Choosing the biaxial strain in the (110) plane at which Al (fcc) attains a required in-plane stress

For Al (fcc), which biaxial strain in the (110) plane gives an in-plane stress of -1.15 GPa, within 0.10 GPa? We answer this with calculations in LAMMPS 22 Jul 2025, using MEAM. Only the settings -1, -0.5, +0.5 and +1 % are available for calculation.

We begin at -0.5 %, which gives -0.60 GPa.

The current value is too high. It is known that more stretching needs more tensile stress, so the appropriate next step is -1 %, for which the value is -1.22 GPa.

Since this is close enough to -1.15 GPa, the search ends at this point.